**Strain along [001] under uniaxial stress needed to reach a target density in ZrHfSi2Ge2 (C2)**

The task is to find the strain along [001] under uniaxial stress at which ZrHfSi2Ge2 (C2) has a density of 7.81 g/cm³, to within 0.01 g/cm³. The calculations use PBEsol in VASP. Calculations are available only at the following settings: -2.25, -1.5, -0.75 and 0 %.

We begin at −1.5 %, where the calculation gives 7.88 g/cm³.
The value so far is too high. Since stretching a crystal usually lowers its density, the next setting to try is 0 %, which gives 7.81 g/cm³.
This meets the target within the tolerance, and the search stops after two runs.